# Screening films with (010) faces for a given ionisation energy

Target: ionisation energy = 5.143 eV ± 0.060 eV. Candidates: 10 films with (010) faces. Method: PBE+D4 in CP2K, one candidate per run. Structures: relaxed with PBEsol prior to these calculations. Earlier calculations give the following values of band gap for the candidates.

| candidate | crystal structure | film | band gap (eV) |
|---|---|---|---|
| AlGa3Sb4(010) | Cm | 4.3 Å | 1.060 |
| CsCNO(010) | Pnma | 9.6 Å | 4.440 |
| Si2N2O(010) | Cmc2_1 | 5.5 Å | 2.633 |
| Al2InAs2P(010) | Cm | 6.1 Å | 0.439 |
| Au2S3(010) | Fdd2 | 3.5 Å | 1.575 |
| Cs2BrClO6(010) | Cm | 12.8 Å | 4.101 |
| LaSi(010) | Pnma | 4.0 Å | 0.174 |
| KLaC2O6(010) | Cm | 7.8 Å | 4.337 |
| Na2CuF4(010) | P2_1/c | 4.6 Å | 2.975 |
| Al2In3As4N(010) | R3m | 8.1 Å | 0.812 |

In earlier results for films with (010) faces, the ionisation energy mostly rises with the band gap: a larger band gap goes with a higher ionisation energy. The candidates are chosen accordingly.

The first candidate is CsCNO(010), with an ionisation energy of 5.462 eV.

The value is above the target, which calls for a smaller band gap. Cs2BrClO6(010), at 4.101 eV, gives 6.473 eV.

Deviation: the result for Cs2BrClO6(010) lies further from the target, although its band gap suggested otherwise. The band gap is not decisive by itself. The search is continued. Since the value lies above the target, Si2N2O(010) is chosen for its smaller band gap of 2.633 eV. It yields 6.385 eV.

Since the value lies above the target, Al2In3As4N(010) is chosen for its smaller band gap of 0.812 eV. It yields 5.172 eV.

This is the crystal sought. The search is complete after four runs.